This search addresses the pressure at which Ta5MoC6 (C2/m) attains a lattice parameter a of 15.90 Å (tolerance 0.01 Å), using SIESTA at the LDA level. Calculations were restricted to 0, 5, 10 and 20 GPa.

A value of 16.17 Å results from the initial calculation at 0 GPa. The current value was too high. Given that pressure usually shortens the lattice parameters, a run at 10 GPa was carried out, and 16.03 Å was found. A linear estimate from the last two runs places the target near 19.3 GPa, so the closest available setting, 20 GPa, is used next and yields 15.90 Å. The target of 15.90 Å is thus met within the tolerance, and no further runs were required.

The runs are summarized below in chronological order.

| pressure (GPa) | a (Å) |
|---|---|
| 0 | 16.17 |
| 10 | 16.03 |
| 20 | 15.90 |